The search covered 16 crystals that contain carbon, and the aim was a density of 8.4 g/cm³, within 0.4 g/cm³. The density was obtained for each candidate in turn with optB88-vdW in CP2K.

Already known for all candidates was the mean atomic mass, as shown in the following table.

| candidate | structure | mean atomic mass (u) |
|---|---|---|
| TaMoCN | R3m | 76 |
| Si3Ge5Sn3C | P3m1 | 68 |
| Ti2Te2C | I4/mmm | 73 |
| Hf2CN | Pmmn | 96 |
| Ti3AlC | Pm-3m | 37 |
| Hf2Nb2C3 | I4/mmm | 83 |
| Hf2CN4 | P-3m1 | 61 |
| Hf2TiC3 | I4/mmm | 73 |
| Si2GeC3 | Cm | 27 |
| GeSn2C | Cm | 81 |
| Ta6AlSiC4 | P-6m2 | 99 |
| Ta2CN | P-6m2 | 97 |
| Si3Ge2C5 | P3m1 | 29 |
| TiAlWC | P-3m1 | 68 |
| CO2 | C2/c | 15 |
| Si3Ge2C5 | R3m | 29 |

Previous results had indicated that, among crystals that contain carbon, a higher mean atomic mass usually meant a higher density, and candidates were chosen with this in view. Starting with Si3Ge2C5 (P3m1), the calculation gave 4.3 g/cm³. This was too low, so a crystal with a higher mean atomic mass was taken next: Hf2CN4, whose mean atomic mass was 61 u. It gave 8.2 g/cm³. The crystal examined last was accordingly the one being looked for.